Which pressure yields a minimum direct gap of 3.282 eV (within 0.009 eV) for SrO (rock salt)? We answer with PBE calculations in FLEUR MaX-R8.1. A relaxation with PBEsol provides the crystal structures used here. The set of possible settings consists of 0, 3, 6, 9 and 12 GPa and nothing in between.

We begin with 12 GPa. The result is 3.216 eV.
We start at the end of the available settings, and the value comes out too low. The remaining settings all lie on one side, so we take 9 GPa next and find 3.258 eV.
The last two runs, joined by a straight line, reach the target near 7.3 GPa. The run at 6 GPa, the nearest setting, returns 3.301 eV.
Neither 6 GPa nor 9 GPa gives a result within the tolerance, although the target 3.282 eV lies between them and no setting exists in between. The best available choice is 6 GPa, with 3.301 eV. A linear estimate puts the target near 7.3 GPa.

The following table collects the runs in the sequence in which they are carried out.

| pressure (GPa) | minimum direct gap (eV) |
|---|---|
| 12 | 3.216 |
| 9 | 3.258 |
| 6 | 3.301 |